Which of 12 crystals that contain strontium has a mean nearest-neighbour distance of 1.958 Å, within 0.030 Å? To answer this, we calculate the mean nearest-neighbour distance with PET-OMAD-S in UPET, one candidate at a time. We start from the mean atomic mass, which is known for all candidates. It is listed here:

| candidate | mean atomic mass (u) |
|---|---|
| SrZrAl2O6 (R32) | 32.88 |
| SrGaSiH (P3m1) | 46.61 |
| Sr2TiNbSe6 (P-3m1) | 78.98 |
| SrZnCuGe2 (I-4m2) | 72.36 |
| Sr4ScNbO8 (C2/m) | 44.02 |
| SrIn2H2 (P-3m1) | 63.86 |
| SrO (rock salt) | 51.81 |
| SrCaCd4As4 (C2/m) | 87.70 |
| Sr2ZnN2 (I4/mmm) | 53.73 |
| Sr3CaSe4 (Pm-3m) | 77.35 |
| BaSrTi2O6 (P4/mmm) | 41.67 |
| SrMoS4 (I4_1/a) | 51.97 |

Earlier results for crystals that contain strontium show that those with a higher mean atomic mass mostly have a larger mean nearest-neighbour distance, and this guides the choice of candidates.

First we calculate Sr4ScNbO8 and obtain 2.123 Å.

Too high. SrZrAl2O6, with a lower mean atomic mass of 32.88 u, comes next. It yields 1.955 Å.

This matches the target within the tolerance, so this crystal is the one we were looking for.